Search over biaxial strain in the (001) plane for Li2ZrO3 (C2/c). Target strain normal to the plane: -0.6 % within 0.1 %. Each run is a rigid-ion Morse calculation in LAMMPS. The choice is limited to -1, -0.5, +0.5 and +1 %. Runs at other settings are not possible.

First setting -1 %. The value comes out as 0.6 %.
The result is too high. From physics, a crystal that is stretched in a plane usually gets thinner across it. That points to -0.5 % as the next setting. -0.5 % gives 0.3 %.
The last two points on a straight line give about +1.00 % for the target. The run goes to +1 %, the nearest option, and gives -0.6 %.
Done. +1 %, with -0.6 %. Total: three runs.